**Tuning the minimum direct gap of Si5GeN8 (Pm) by biaxial strain in the (001) plane**

We searched for the biaxial strain in the (001) plane that brought the minimum direct gap of Si5GeN8 (Pm) to 4.112 eV, to within 0.040 eV, using vdW-DF-cx calculations in SIESTA. Before these calculations, the crystal structures had been relaxed with PBE. Only a fixed set of settings was available for the simulations: 0, +1.5, +3 and +4.5 %.

The search began at +3 %, which gave 3.671 eV. The value was below the target, but one run gave no direction, so the next was made at +4.5 %, giving 3.397 eV. According to a linear estimate from the last two points, the target lay at about +0.6 %. The run at 0 %, the nearest setting, gave 4.111 eV. With that, the target of 4.112 eV was met, and the search stopped.